# Locating the strain along [100] under uniaxial stress at which Ta3WO8 (Pmmm) attains a given uniaxial stress

This section reports on a search for the strain along [100] under uniaxial stress at which Ta3WO8 (Pmmm) attains a uniaxial stress of 5.122 GPa, with a tolerance of 0.500 GPa. All runs use PET-MAD-S 1.6 in UPET 0.3.1. The available settings are limited to -1.6, -0.8, +0.8 and +1.6 %, and calculations at intermediate values are not possible.

The initial run was made at -0.8 % and produced -2.492 GPa. The value obtained so far is too low. Since more stretching needs more tensile stress, the next run was made at +1.6 %, which gives 4.809 GPa. The tolerance is met, and the search is accordingly closed.